Goal: find among 13 crystals that contain nitrogen a crystal whose density is 6.041 g/cm³, within 0.100 g/cm³. Each candidate was calculated separately with PBE+D3 in CP2K.

For each candidate, the mean atomic mass was known beforehand:

```
candidate    structure  mean atomic mass (u)
MgGeSn2N4           C2                  48.8
ZnSiN2            P3m1                  30.4
GaN        zinc blende                  41.9
Si3N4            I-43d                  20.0
La5AsN4           C2/m                  82.5
ZnGeN2            P3m1                  41.5
AlGaPN            P3m1                  35.4
Al2GaInN4          I-4                  36.8
GaIn3As3N         Pmm2                  81.6
GaN          rock salt                  41.9
Cu4HN            P-43m                  44.9
ZnSnN2            P3m1                  53.0
In2PN            P-4m2                  68.7
```

We used a trend from earlier results for crystals that contain nitrogen: those with a higher mean atomic mass mostly have a higher density. We started with La5AsN4, which gave 6.590 g/cm³. The value was above the target. We moved to a lower mean atomic mass and took In2PN (68.7 u), which gave 5.514 g/cm³. The last two results, on a straight line, pointed to a mean atomic mass of about 75.5 u. Among those left, GaIn3As3N (81.6 u) was nearest. Its result was 5.682 g/cm³. Between 81.6 u and 82.5 u was where the mean atomic mass of the wanted crystal should have been, according to the search rule and the results collected. When the search ended, no candidate left untried had a mean atomic mass in that range. The result nearest to it came from GaIn3As3N, at 5.682 g/cm³.